### Adjusting the pressure to set the mean nearest-neighbour distance of Sr2HfTiO6 (P4/mmm)

In this section, the pressure was sought at which the mean nearest-neighbour distance of Sr2HfTiO6 (P4/mmm) reached 2.14 Å to within 0.01 Å. The runs were made with PBE in Quantum ESPRESSO 7.5. Calculations could be performed at 0, 5, 10, 15 and 20 GPa, and at these settings alone.

At 0 GPa, the first calculation yielded 2.16 Å. The current result was too high. As pressure usually brings the atoms closer together, the setting was moved to 10 GPa, where the value came out at 2.12 Å. By a linear estimate through the last two points, the target lay at about 5.0 GPa. At 5 GPa, the nearest setting that could be used, the result was 2.14 Å. This lay within the tolerance of the target, and the search ended there after three runs.